Question: which biaxial strain in the (0001) plane gives Mg2CdHg3O6 (R3) a volume per atom of 14.936 Å³, within 0.020 Å³? It is answered by runs with PBEsol in the unnamed plane-wave code. At settings other than -1, 0, +1 and +2 %, no runs are possible.

The first run, at 0 %, gives 15.089 Å³.

The value so far is too high. Since stretching a crystal usually gives it more volume, the next setting is −1 %, which gives 14.933 Å³.

Here the result meets the target of 14.936 Å³ within the tolerance, and the search is finished.

Exactly 14.936 Å³ would lie near −0.98 %, interpolated between the runs.